The task is to find which of 12 crystals of space group Pm has a volume per atom of 14.4 Å³, within 0.3 Å³. We calculate the volume per atom for one candidate at a time with MACE-MPA-0 in MACE 0.3.16.

Each candidate comes with a known mean atomic mass, listed below.

<table>
<tr><th>candidate</th><th>mean atomic mass (u)</th></tr>
<tr><td>Al2In2BiSbP2</td><td>84.5</td></tr>
<tr><td>AlGa2InPN3</td><td>44.3</td></tr>
<tr><td>Ta3NiSi4</td><td>89.2</td></tr>
<tr><td>Nb3V3S8</td><td>49.1</td></tr>
<tr><td>Al2Ga2PN3</td><td>33.3</td></tr>
<tr><td>Si5GeN8</td><td>23.2</td></tr>
<tr><td>SiGeSn2O8</td><td>38.8</td></tr>
<tr><td>Li4Cd2SiGeO8</td><td>30.1</td></tr>
<tr><td>HfSi2SnO8</td><td>40.1</td></tr>
<tr><td>Ni3Au3Sn2</td><td>125.6</td></tr>
<tr><td>Hf2NbWO8</td><td>63.5</td></tr>
<tr><td>TaBiP2O10</td><td>43.7</td></tr>
</table>

The choice is guided by what earlier results show for crystals of space group Pm: where the mean atomic mass is higher, the volume per atom is mostly larger as well. The search begins with Nb3V3S8. Its volume per atom is 18.3 Å³. That is too high, so we move to a crystal with a lower mean atomic mass: Si5GeN8, at 23.2 u. It gives 10.9 Å³. A linear estimate from the last two results points to a mean atomic mass of roughly 35.5 u. The closest candidate left is Al2Ga2PN3, at 33.3 u, which gives 13.1 Å³. The last two results give a linear estimate of about 39.3 u for the mean atomic mass. Of the crystals still left, SiGeSn2O8 is closest at 38.8 u. Its result is 10.7 Å³. The result for SiGeSn2O8 breaks the rule of thumb, a reminder that the mean atomic mass is not the only factor. The search continues. To bring the result up, we choose TaBiP2O10, whose mean atomic mass of 43.7 u is higher. Its result is 13.7 Å³. That is too low, so we move to a crystal with a higher mean atomic mass: AlGa2InPN3, at 44.3 u. It gives 14.4 Å³. Its value is close enough to 14.4 Å³, which makes it the crystal we wanted. The search took six runs.